Tuning the band gap of GaS (P6_3/mmc) by biaxial strain in the (0001) plane

Find the biaxial strain in the (0001) plane at which GaS (P6_3/mmc) has a band gap of 1.600 eV, within 0.020 eV. The runs use PBE+D3(BJ) in GPAW. The available settings are limited to -1.5, 0, +1.5 and +3 %.

We begin at -1.5 % and obtain 1.647 eV. Since the first run sat at the end of the range and came out too high, the search can move in one direction only. Step: 0 %, giving 1.535 eV. No setting meets the tolerance. The target 1.600 eV lies between the results for the neighbours -1.5 % and 0 %, but neither is close enough. The nearer is -1.5 %, with 1.647 eV, and a straight line between the two reaches 1.600 eV at about -0.9 %.